Finding the biaxial strain in the (001) plane that gives Li2CdSnS4 (Pmn2_1) a chosen volume per atom

At what biaxial strain in the (001) plane does the volume per atom of Li2CdSnS4 (Pmn2_1) reach 22.84 Å³, within 0.05 Å³? We answer this with calculations using PET-MAD-S 1.6 in UPET 0.3.1. Only the following settings are available for runs: 0, +1.2, +2.4 and +3.6 %.

Starting at +3.6 %, we find 23.91 Å³.

The value so far is too high. Since stretching a crystal usually gives it more volume, the next setting should be +2.4 %. The run at +2.4 % gives 23.56 Å³.

A straight line through the last two runs reaches the target at about -0.1 %. The nearest available setting is 0 %, which gives 22.83 Å³.

That is within the tolerance, and the search is complete.

It helps to see all the runs together. The table gives them in the order in which they were done.

| strain (%) | volume per atom (Å³) |
|---|---|
| 3.6 | 23.91 |
| 2.4 | 23.56 |
| 0 | 22.83 |